The aim was to find which of 15 crystals of space group Pm had a minimum direct gap of 1.14 eV, within 0.03 eV. The minimum direct gap was calculated with PBE+D3(BJ) in VASP for one candidate at a time.

Previously calculated values of the volume per atom for the candidates were as follows.

```
candidate     volume per atom (Å³)
WSeS                        18.642
W3MoSe3S5                   18.291
HfSn3Se4S4                  23.957
W3MoTe3Se4S                 21.168
WMo3Te2Se3S3                19.954
Bi5Sb3Se12                  27.049
GeSnSe2S2                   22.398
CrWO6                       14.907
Mo4TeSe6S                   19.984
HfPtSe2S2                   20.948
Mo4SeS7                     17.579
Mo4TeSe7                    20.308
PtSnSeS3                    20.789
ZrHf3Se2S6                  22.280
ZrPtSe2S2                   20.915
```

The choice of candidates was guided by earlier results for crystals of space group Pm, in which the minimum direct gap was mostly smaller where the volume per atom was larger. HfPtSe2S2 was calculated first, and its minimum direct gap was found to be 0.72 eV. As the value fell short of the target, the next candidate was W3MoSe3S5, whose volume per atom was smaller at 18.291 Å³. The result was 1.19 eV. By a linear estimate from the two latest results, the target corresponds to a volume per atom of about 18.574 Å³. The closest remaining candidate, WSeS at 18.642 Å³, yielded 1.16 eV. This crystal satisfied the requirement of 1.14 eV, and the search closed after three runs.